## Finding the biaxial strain in the (100) plane at which AgInTe2 (I-42d) reaches a target density

Calculations with PBEsol in the unnamed code determine at which biaxial strain in the (100) plane the density of AgInTe2 (I-42d) reaches 6.090 g/cm³ within 0.007 g/cm³. The accessible settings are limited to -2.4, -1.6, -0.8 and 0 %.

Starting at -1.6 %, the result is 6.076 g/cm³. As stretching a crystal usually lowers its density and the result so far is too low, the search moves to -2.4 %, giving 6.112 g/cm³. Neither -2.4 % nor -1.6 %, which are neighbours among the available settings, gives a result within tolerance, although the target 6.090 g/cm³ lies between their results. Of the two, -1.6 % is closer, with 6.076 g/cm³. A linear estimate places the target at about -1.91 %.